This search looks for a crystal with a Young's modulus of 78 GPa, within 10 GPa, among 13 crystals of space group Amm2. Each candidate in turn gets a MACE-MPA-0 calculation in MACE.

Earlier calculations provide the following values of the volume per atom for the candidates.

```
candidate    volume per atom (Å³)
GaIn3As3P                    27.5
V2Mo2Si5Ge3                  13.8
BaTiSe3                      26.6
PdPt5Ge3                     15.7
Nb2Co5Ir                     12.7
BaSn2PbO6                    14.5
Pd5PtGe3                     15.6
TaW2CN2                      10.3
KScNb2O6                     13.5
Fe3Ni2IrB6                    8.3
TaCrH                        10.6
HfWSi4                       15.0
PdRu3Si4                     13.5
```

Earlier results for crystals of space group Amm2 show that those with a larger volume per atom mostly have a lower Young's modulus. This guides the choice of the next candidate.

1. For the first candidate, BaSn2PbO6, the calculation yields a Young's modulus of 169 GPa.
2. This is too high, so the next candidate has a larger volume per atom: PdPt5Ge3, at 15.7 Å³. It gives 92 GPa.
3. The result lies above the target. We move to a larger volume per atom and take BaTiSe3 (26.6 Å³), which yields 33 GPa.

The search ends here without a match. The results so far and the search rule place the wanted crystal at volume per atom between 15.7 Å³ and 26.6 Å³, but none of the untried candidates falls in that range. The closest result is that of PdPt5Ge3, at 92 GPa.